Which of the crystals that contain selenium has the wanted density of states near the Fermi level?

Among 11 crystals that contain selenium, which one reaches a density of states near the Fermi level of 0.671 states/eV per atom within 0.030 states/eV per atom? The density of states near the Fermi level is calculated for a single candidate at a time, using TPSS in VASP. We took the crystal structures as relaxed beforehand with r2SCAN+rVV10.

The table below lists the known mean atomic mass of each candidate.

```
candidate	structure	mean atomic mass (u)
Re2Te2SeS	P3m1	123.1
Cd2TeSe	P4/nmm	107.8
PtWTe2Se2	Pm	132.0
PtMoTe2Se2	Pm	117.4
Re2TeSe3	P3m1	122.8
Cd2SeS	P4/nmm	84.0
Sn2TeSe3	P3m1	100.3
Cd2TeSe	R-3m	107.8
PtReTe2Se2	Pm	132.4
Sn2Te2SeS	P3m1	100.6
AlAgSb2Se5	P3m1	85.9
```

Previous results for crystals that contain selenium point to a simple trend, in which those with a higher mean atomic mass mostly also have a higher density of states near the Fermi level. The choice of candidates follows this trend.

The first candidate is Cd2SeS, and its density of states near the Fermi level comes out as 0.093 states/eV per atom. That is too low, so next comes a crystal with a higher mean atomic mass: PtMoTe2Se2, whose mean atomic mass is 117.4 u. It gives 0.653 states/eV per atom. With this result inside the tolerance, the search has found its crystal after two runs.